### Ni2SiGe (Heusler): finding the pressure that gives the wanted minimum optical phonon frequency

The question here is which pressure gives Ni2SiGe (Heusler) a minimum optical phonon frequency of 136.85 cm⁻¹, within 3.00 cm⁻¹. I calculated it with MACE-MPA-0 in MACE. I have 0, 4, 8 and 12 GPa to choose from when setting up runs, and nothing in between.

Starting at 0 GPa, I get 82.33 cm⁻¹.

Since the starting setting was already an extreme one and the result was too low, I could only move in one direction. The next run, with 4 GPa, gives 101.60 cm⁻¹.

A straight line through the last two runs reaches the target at about 11.3 GPa. The nearest setting available is 12 GPa, which gives 134.78 cm⁻¹.

That is within the tolerance, so the search ends here.